### The effective hole mass across crystals of three elements and the search for a desired value

Which of 10 crystals of three elements attains an effective hole mass of 3.3 mₑ, within a tolerance of 0.1 mₑ? Candidates are calculated in turn, at the PBEsol level in SIESTA. The calculations start from structures that had been relaxed with LDA. From earlier work, the band gap is available for each of the candidates, and is collected in the following table.

```
candidate	structure	band gap (eV)
Zn3SnO4	C2/m	0.77
Hf3Si3N8	R3	2.71
AlGa4As5	Cm	0.98
Al3BAs4	R3m	0.56
Zr3Si3N8	R3	2.40
BaCaH4	P-6m2	0.31
ZrSi7C8	P3m1	0.81
Lu3In2N5	C2/m	1.31
Ba3W2O9	R-3c	3.38
HfSi7C8	P3m1	0.87
```

Earlier results for crystals of three elements show that those with a larger band gap mostly have a larger effective hole mass, and this guides the choice of candidate.

The first candidate is Hf3Si3N8, whose effective hole mass comes out at 1.4 mₑ.

The next candidate, Ba3W2O9, has a larger band gap, namely 3.38 eV, since the last result was too low. Its value is 3.2 mₑ.

The target of 3.3 mₑ is matched to within the tolerance, and the search among the crystals stops here.